The question is at which biaxial strain in the (001) plane the mean nearest-neighbour distance of RbCr5S8 (C2/m) reaches 2.455 Å, within 0.001 Å. This is answered by calculations with r2SCAN in VASP 6.6.1. Runs can only be performed at the following settings: 0, +0.5, +1 and +1.5 %.

Starting at 0 %, the result is 2.446 Å. The value so far is too low. Since stretching a crystal usually moves its atoms apart, the next run uses +0.5 %, which gives 2.449 Å. From a straight line through the two most recent results, the target should be met near +1.50 %. The run was made at +1.5 %, the nearest possible setting, giving 2.454 Å. The target of 2.455 Å is thus met within tolerance, and the search stops here.

The table below lists every run mentioned above, in the sequence in which the runs were made.

| strain (%) | mean nearest-neighbour distance (Å) |
|---|---|
| 0 | 2.446 |
| 0.5 | 2.449 |
| 1.5 | 2.454 |